# Screening films with (11-20) faces for a target ionisation energy

The question was which of these 12 films with (11-20) faces has an ionisation energy of 5.54 eV, give or take 0.05 eV. I ran the candidates one by one with LDA in VASP 6.6.1. The structures were relaxed with r2SCAN before these calculations.

These are the band gaps from earlier calculations, one per candidate.

```
candidate,crystal structure,film,band gap (eV)
CdTe(11-20),wurtzite,9.2 Å,1.502
In3AsPN(11-20),P3m1,7.9 Å,0.584
HgGeS(11-20),P3m1,5.3 Å,1.040
BaMgC2O6(11-20),R-3m,5.0 Å,3.876
MgCdSe2(11-20),R-3m,7.9 Å,0.455
CdPb4Te4S(11-20),R3m,8.8 Å,0.944
Na2PtC2(11-20),P-3m1,4.5 Å,0.753
SiGe3(11-20),R3m,"6.0 Å, H-capped",1.300
Al2GaIn2P5(11-20),R3m,6.0 Å,0.603
Mg4Se3S(11-20),P-6m2,4.5 Å,2.484
Al3InBAs5(11-20),R3m,3.9 Å,1.467
Al4SbAsP2(11-20),R3m,4.1 Å,1.917
```

I chose by band gap. In earlier results for films with (11-20) faces, crystals with a larger band gap mostly have a higher ionisation energy.

First up was CdPb4Te4S(11-20). The result was 5.01 eV. Too low. Next was CdTe(11-20), with a larger band gap of 1.502 eV. The result was 5.62 eV. Drawing a straight line through the last two points gives a band gap of roughly 1.429 eV. Al3InBAs5(11-20), at 1.467 eV, is the nearest one left. It gave 5.52 eV. That matches 5.54 eV within the tolerance. This is the one. It took three runs.